We calculate the ionisation energy of 15 films with (11-20) faces with PBEsol in the unnamed plane-wave code, one candidate at a time, until one comes within 0.09 eV of 4.32 eV.

From earlier calculations, the band gap of every candidate is already known:

```
candidate         crystal structure             film  band gap (eV)
HfSiC2(11-20)                   R3m            6.6 Å          0.831
Si3Ge(11-20)                    R3m  3.9 Å, H-capped          2.047
GaCdSbSe(11-20)                 R3m            6.5 Å          0.820
LaAlO3(11-20)                  R-3c            5.4 Å          3.673
ZnHgSeS(11-20)                 P3m1            8.1 Å          1.288
Be3CdSeS3(11-20)                R3m            3.6 Å          3.251
GaInP2(11-20)                  P3m1           10.0 Å          1.347
CsCd4As3(11-20)                R-3m            9.0 Å          0.201
SiGe3Sn2(11-20)                P3m1  6.3 Å, H-capped          1.130
In2TlP3(11-20)                 P3m1            4.2 Å          1.548
MgCN2(11-20)               P6_3/mmc            6.5 Å          3.244
SiGe6C(11-20)                  P3m1            3.8 Å          0.484
In4CdSb4S(11-20)                R3m            9.1 Å          0.915
AlInSbAs(11-20)                P3m1            8.6 Å          1.170
MgZn2CdS4(11-20)               P3m1            7.8 Å          2.431
```

The search draws on a trend seen in earlier results for films with (11-20) faces: a larger band gap mostly comes with a higher ionisation energy.

We start with CsCd4As3(11-20), which gives 3.99 eV.

Below target. Going to a larger band gap, we calculate GaCdSbSe(11-20) (0.820 eV) and get 5.11 eV.

Drawing a straight line through the two latest results, we expect the target near a band gap of 0.383 eV. The closest remaining candidate is SiGe6C(11-20) (0.484 eV), which gives 4.69 eV.

This is where the search stops. Judging by the results and the guiding rule, a matching crystal would have a band gap somewhere between 0.201 eV and 0.484 eV. Among the candidates not yet tried, none lies there. The closest result so far is 3.99 eV, for CsCd4As3(11-20).